Question: at which biaxial strain in the (0001) plane does the volume per atom of GaCuO2 (P6_3/mmc) reach 11.25 Å³, within 0.01 Å³? Calculations with PBE in VASP answer it. The set of possible settings is fixed. It consists of -1.5, -1, -0.5 and 0 %.

Start at −1.5 %. Result: 11.16 Å³. Because stretching a crystal usually gives it more volume and the current value is too low, the next setting to try is −0.5 %. This yields 11.34 Å³. By a linear estimate the target lies near −1.00 %. The nearest setting available is −1 %. Result: 11.25 Å³. The target was 11.25 Å³. This result is within the tolerance, so the search ends.